The biaxial strain in the (010) plane at which the minimum direct gap of AlInO3 (Imma) reaches 1.65 eV, within 0.02 eV, is determined from calculations with PBE+D3(BJ) in Quantum ESPRESSO 7.5. Structural relaxation was carried out with PBE before the calculations reported here. The settings accessible to the calculations are restricted to -2, -1, 0, +1 and +2 %.

A first run at 0 % gives 1.78 eV.

With the value too high and the direction of change not yet known, a second setting, -2 %, is tried. This gives 2.01 eV.

Assuming a linear dependence between the last two points, the target would be reached at about +1.1 %. At +1 %, the nearest setting available, 1.65 eV is obtained.

This result meets the target within the tolerance. The search was accordingly concluded, three runs having been made in all.

A complete list of the runs, arranged in the sequence in which they were carried out, is given in the table below.

```
strain (%)	minimum direct gap (eV)
0	1.78
-2	2.01
1	1.65
```